Calculations with PBEsol in VASP 6.6.1 are used to find out which strain along [010] under uniaxial stress brings the volume per atom of TaNbO5 (Pmc2_1) to 17.238 Å³, to within 0.005 Å³. Calculations can only be carried out at the following settings: -1, -0.5, 0, +0.5 and +1 %.

The search starts at 0 %, where the result is 17.294 Å³. Because stretching a crystal usually gives it more volume, and the value at this point is too high, it makes sense to move to -0.5 %. This run gave 17.274 Å³. The last two results suggest, using a straight line, that the target lies at about -1.40 %. The run at -1 %, the nearest available setting, gives 17.236 Å³. This result is close enough to the target of 17.238 Å³, and the search stops after three runs.

The following table gathers every run from this section, listed in the order they were made.

| strain (%) | volume per atom (Å³) |
|---|---|
| 0 | 17.294 |
| -0.5 | 17.274 |
| -1 | 17.236 |